**Selecting among crystals of space group I4/mmm that contain palladium by their maximum zone-centre phonon frequency without LO shift**

Which of 9 crystals of space group I4/mmm that contain palladium has a maximum zone-centre phonon frequency without LO shift of 230.6 cm⁻¹, within 6.0 cm⁻¹? The maximum zone-centre phonon frequency without LO shift was calculated for one candidate at a time with PBEsol in the unnamed plane-wave code.

The mean nearest-neighbour distance of each candidate is known from earlier calculations and is listed in the table below.

```
candidate  mean nearest-neighbour distance (Å)
Ta8Pd                                    2.814
Ti2Pd                                    2.710
Pd8Mo                                    2.686
AgPd3                                    2.756
Au3Pd                                    2.836
InCuPd2                                  2.721
Ta3Pd2                                   2.730
Rb2AgPdF6                                2.269
Hf2Pd                                    2.852
```

For crystals of space group I4/mmm that contain palladium, earlier results indicate that the maximum zone-centre phonon frequency without LO shift is mostly lower where the mean nearest-neighbour distance is larger. The choice of candidates follows this tendency.

1. Starting with Ta3Pd2, the result is 186.9 cm⁻¹.
2. As the result falls short of the target, the search moves to a smaller mean nearest-neighbour distance. The next candidate, Pd8Mo (2.686 Å), yields 219.7 cm⁻¹.
3. The next candidate is Rb2AgPdF6, selected for its smaller mean nearest-neighbour distance of 2.269 Å, since the previous value was too low. Its result is 479.2 cm⁻¹.

With three runs completed, the search is closed without a result. The wanted crystal is expected to have a mean nearest-neighbour distance somewhere between 2.269 Å and 2.686 Å, according to the results and the rule followed throughout, and no untried candidate meets this condition. The closest value was 219.7 cm⁻¹, found for Pd8Mo.